The task is to find the biaxial strain in the (100) plane at which AlGaCo2 (P4/mmm) has a maximum zone-centre phonon frequency without LO shift of 380.0 cm⁻¹, to within 1.0 cm⁻¹. Calculations with PET-MAD-S 1.6, performed in UPET, provide the answer. The setup permits calculations at -0.8, 0, +0.8 and +1.6 %, and no other values can be chosen.

We begin at +1.6 % and obtain 370.4 cm⁻¹.

An extreme setting was tried first. Its result falls short of the target, which leaves settings on one side only. Next: +0.8 %, with 379.4 cm⁻¹. The result falls within the tolerance, and the search stops after two runs.